The task is to determine at which biaxial strain in the (0001) plane the density of TaNb3C4 (P-6m2) comes to 7.604 g/cm³ within 0.010 g/cm³. Each run is a CHGNet 0.3.0 calculation in the chgnet package. Only the settings 0, +0.8, +1.6 and +2.4 % are open to calculation, so the search proceeds over this list alone.

At 0 %, the starting point, the result is 7.864 g/cm³. So far the value is too high. Since stretching a crystal usually lowers its density, the next setting should lie on the side that corrects this, and we therefore try +1.6 %, which gives 7.691 g/cm³. The straight line through the two latest runs meets the target at about +2.40 %. Taking the nearest available setting, +2.4 %, we find 7.603 g/cm³. That settles it: +2.4 % gives 7.603 g/cm³, which meets the target of 7.604 g/cm³ after three runs.

To close the exercise, the table below summarizes each run in the sequence in which it was made.

```
strain (%)  density (g/cm³)
0                     7.864
1.6                   7.691
2.4                   7.603
```